Among 11 arsenic-doped crystals that contain sulfur, one with a substitution energy of -0.25 eV ± 0.04 eV is sought. Each candidate is calculated in turn, using MACE-MPA-0+D3(BJ) in MACE. The change in volume per atom of each candidate is known from earlier calculations:

```
candidate   crystal structure                                                                defect  change in volume (%)
WS2                  P6_3/mmc  As-doped, +2.4% biaxial strain in the (0001) plane, cell of 24 atoms                  0.58
ZrHf2S6                 P-3m1                                            As-doped, cell of 36 atoms                  0.35
Zr2SN2               P6_3/mmc                                            As-doped, cell of 30 atoms                  0.82
Zn6TeSe3S2               P3m1                                            As-doped, cell of 36 atoms                 -0.17
WMoTe2S2                 P3m1                                            As-doped, cell of 24 atoms                 -1.51
ZrTiSe2S2                P3m1                                            As-doped, cell of 24 atoms                  0.18
Zr2Hf3SeS9                 Cm                                            As-doped, cell of 30 atoms                  0.05
Hf3Se2S4                P-3m1                                            As-doped, cell of 36 atoms                 -0.42
WMoSe2S2                 P3m1                                            As-doped, cell of 24 atoms                 -0.51
Mo2Se3S                  P3m1                                            As-doped, cell of 24 atoms                 -0.74
ZnCdSeS                  Pmm2                                            As-doped, cell of 32 atoms                  0.90
```

Earlier results for arsenic-doped crystals that contain sulfur show that those with a larger change in volume per atom mostly have a higher substitution energy. This guides the choice of candidates.

Starting with As-doped Mo2Se3S, the calculation gives 1.24 eV. Too high. Next is As-doped WMoTe2S2, with the smaller change in volume per atom of -1.51 %, giving -0.23 eV. This crystal satisfies the search for -0.25 eV. Total: two runs.